## Search among crystals that contain magnesium for a given band gap

The question is which of 8 crystals that contain magnesium reaches a band gap of 2.195 eV, with a tolerance of 0.100 eV. Candidates are calculated individually with LDA in GPAW 26.7.0. Geometries come from a prior relaxation with rVV10. For each candidate, the mean atomic mass is available in advance:

```
candidate         mean atomic mass (u)
MgSn3O4 (Amm2)                    55.6
MgGeSn2O4 (Pm)                    49.8
MgGeSe2 (P-6m2)                   63.7
MgO (rock salt)                   20.2
MgGe2SnO4 (Amm2)                  44.0
MgCl2 (P4/mmm)                    31.7
MgH6C2 (P2_1/c)                    6.0
MgGe3O4 (Amm2)                    38.3
```

The candidates are crystals that contain magnesium. For such crystals that contain magnesium, earlier results link a higher mean atomic mass with a smaller band gap in most cases. The choice relies on this link.

The first calculation, for MgSn3O4, yields a band gap of 1.019 eV. The value falls short of the target, so the search moves to a lower mean atomic mass. MgGe3O4, at 38.3 u, gives 1.239 eV. The result is too low, so the next candidate has a lower mean atomic mass: MgO, at 20.2 u. It gives 4.404 eV. On a linear estimate, the target corresponds to a mean atomic mass of about 32.8 u. Among the candidates not yet tried, MgCl2 is closest with 31.7 u. Its result is 2.125 eV. This is within the tolerance. The search ends after four runs with this crystal.